Among 8 crystals that contain tin, we want one whose Debye temperature is 250 K, within 8 K. The Debye temperature comes from MACE-MPA-0 calculations in MACE, one crystal at a time.

We already know the mean atomic mass of all candidates. The table gives it.

| candidate | mean atomic mass (u) |
|---|---|
| BaHf2SnO6 (P4/mmm) | 71 |
| Sr2ZrSnO6 (P4/m) | 48 |
| LaSn4 (Cmcm) | 123 |
| Zr2AuRhSn2 (R3m) | 120 |
| Ba4SnPbO8 (P2/m) | 72 |
| Si3SnO8 (P1) | 28 |
| Ni2AgSn (Pmm2) | 86 |
| PdSnSe (P2_13) | 101 |

Among crystals that contain tin, the Debye temperature is mostly lower where the mean atomic mass is higher. This is known from earlier results. We choose candidates with it in mind.

We start with Sr2ZrSnO6. Its Debye temperature comes out as 525 K. The value is above the target. So the next crystal should have a higher mean atomic mass. LaSn4 has 123 u, and it gives 182 K. A straight line through the last two results puts the target at a mean atomic mass of about 108 u. Of the crystals left, PdSnSe comes nearest, with 101 u. It gives 217 K. We draw a straight line through the last two results. It points to a mean atomic mass of about 80 u. The closest remaining crystal is Ni2AgSn (86 u). Its result is 252 K. The search ends here, after four runs. This is the crystal we looked for.